This section determines, by calculation with PBEsol in the unnamed code, the pressure that gives Sn (I4/mmm) a volume per atom of 36.74 Å³ to within 0.10 Å³. At settings other than 0, 0.3, 0.7, 1.5, 3 and 7.5 GPa, no runs could be done.

A first run is made at 0 GPa. It gives 37.01 Å³. It is known that pressure lowers the volume per atom. With the current value too high, the search therefore moves to 0.7 GPa, where the result is 36.36 Å³. A linear estimate from the last two results places the target near 0.29 GPa. The run is made at 0.3 GPa, the closest available setting, and yields 36.72 Å³. Since this value satisfies the tolerance, the search terminates after three runs.